The biaxial strain in the (0001) plane giving a strain normal to the plane of −1.5 % ± 0.1 % for Mn3Fe3Sn2 (P-6m2) is sought. Runs are made with MACE-MPA-0 in MACE. No settings other than -3, -1.5, +1.5 and +3 % can be run.

A first run at −3 % gives 1.3 %. The value so far is too high. Since a crystal that is stretched in a plane usually gets thinner across it, the next setting was taken on the side this indicates: −1.5 %, which gave 0.7 %. A straight line through the last two runs reaches the target at about +4.0 %. The nearest available setting, +3 %, gives −1.5 %. This falls within the tolerance, so no further settings were tried.